The aim is to find, among 11 gallium-doped crystals that contain aluminium, one with a substitution energy of 0.12 eV to within 0.02 eV. I compute the substitution energy for one candidate at a time using PET-OMat-S in UPET.

For each candidate, earlier calculations provide the distance to the site's neighbours, which I list below.

```
candidate	crystal structure	defect	mean distance to neighbours (Å)
Al5Ni3	C2/m	Ga-doped, cell of 32 atoms	2.67
AlSb	zinc blende	Ga-doped, cell of 32 atoms	2.69
V3Al	Pm-3n	Ga-doped, cell of 32 atoms	2.69
Al4CuRu	I422	Ga-doped, cell of 24 atoms	3.08
AlPt	P2_13	Ga-doped, cell of 32 atoms	2.65
Al4As3P	R3m	Ga-doped, +3% biaxial strain in the (0001) plane, cell of 32 atoms	2.49
TiNbAl6	C2/m	Ga-doped, cell of 24 atoms	2.83
TiAlRu2	Heusler	Ga-doped, cell of 32 atoms	2.65
Al2SbAs	C222	Ga-doped, cell of 24 atoms	2.59
VMn2Al	Heusler	Ga-doped, cell of 32 atoms	2.52
TiTaNbAl9	Fmm2	Ga-doped, cell of 36 atoms	2.83
```

In earlier results for gallium-doped crystals that contain aluminium, candidates with a larger distance to the site's neighbours mostly showed a lower substitution energy. I choose the next candidate accordingly.

1. I start with Ga-doped TiAlRu2, whose substitution energy comes out as 0.60 eV.
2. The result exceeds the target. I therefore choose Ga-doped TiNbAl6, whose distance to the site's neighbours is larger at 2.83 Å, and obtain 0.11 eV.

I therefore take this crystal as the one I was looking for, since its result meets the target within the tolerance. In total I made two runs.